Target: a band gap of 1.304 eV ± 0.020 eV for InTe (single layer). Parameter varied: biaxial strain in its plane. Method: PBE, FLEUR. Calculations can be carried out at the following settings only: 0, +0.5, +1 and +2 %.

First setting: 0 %. Result: 1.384 eV. The first run used an end setting of the range and its result was too high, so only settings on one side remain. The next is +0.5 %, which gives 1.296 eV. With this result inside the tolerance, the search is concluded.